# Locating the strain along [100] under uniaxial stress at which Ba2SrTi3O9 (Cmmm) attains a target mean nearest-neighbour distance

We determine the strain along [100] under uniaxial stress at which the mean nearest-neighbour distance of Ba2SrTi3O9 (Cmmm) reaches 2.1377 Å to within 0.0007 Å, using r2SCAN calculations in VASP. The search is restricted to the discrete settings -1.6, -0.8, 0, +0.8 and +1.6 %.

An initial run at 0 % yields 2.1422 Å.
The present value is too high. Because stretching a crystal usually moves its atoms apart, the appropriate next setting is -1.6 %, and this yields 2.1320 Å.
The last two runs, joined by a straight line, indicate a setting of about -0.71 %. The nearest available choice is -0.8 %, returning 2.1373 Å.
The target is reproduced within the tolerance, and the search terminates at this point.